## Matching a required Debye temperature within a set of crystals of space group P3m1

Calculations with PET-OMat-S in UPET were run on one candidate at a time to find which of 13 crystals of space group P3m1 had a Debye temperature of 451 K, within 20 K. For each candidate, volume per atom was available from earlier calculations and is shown here.

| candidate | volume per atom (Å³) |
|---|---|
| Zn4Se3S | 22.76 |
| Zr2VCN2 | 11.24 |
| SiGe2Pb3 | 32.62 |
| AlGa2AsP2 | 21.77 |
| Li18Ga5Si3 | 15.79 |
| TiMoC | 12.69 |
| VGeSnC | 18.61 |
| Ga6PN5 | 13.01 |
| YAuS2 | 24.66 |
| HfTaVN3 | 10.48 |
| Hg6Se5S | 30.19 |
| Al2Ga6AsP7 | 21.22 |
| GaInAs2 | 26.77 |

Among crystals of space group P3m1, a larger volume per atom had mostly gone with a lower Debye temperature in earlier results, and the choice was guided by this.

VGeSnC was calculated first and gave 203 K.

The value was too low. The search moved to a smaller volume per atom with HfTaVN3 (10.48 Å³), which gave 460 K.

This crystal was accepted as the one sought, which ended the search.